Setting the strain normal to the plane of GaIn3Se3S (P3m1) by varying the biaxial strain in the (0001) plane

At which biaxial strain in the (0001) plane does the strain normal to the plane of GaIn3Se3S (P3m1) come to -0.60 %, within 0.06 %? This is determined with PBE+D3(BJ) in GPAW. Calculations are available for -1, -0.5, +0.5 and +1 % only.

At -0.5 %, the first run yields 0.31 %. So far the value is too high. +0.5 % is tried next, since a crystal that is stretched in a plane usually gets thinner across it. It gives -0.31 %. Linear estimation from the last two results gives about +0.97 %. At +1 %, the nearest setting available, -0.63 % is obtained. With this, the tolerance is satisfied. In total, three runs were made.